I search for the pressure at which the lattice parameter b of TiVSi4 (F222) comes to 8.061 Å, accepting a deviation of 0.006 Å. Each run is a PBE calculation in VASP 6.6.1. The settings available to me are 0, 1.5, 3 and 6 GPa, and nothing in between.

At 0 GPa I obtain 8.126 Å. With the value too high, I use the fact that pressure usually shortens the lattice parameters and pick 1.5 GPa next. This gives 8.094 Å. A linear estimate from the last two runs puts the target at about 3.0 GPa. I use the nearest setting, 3 GPa, and obtain 8.063 Å. The result lies within the tolerance, and I end the search.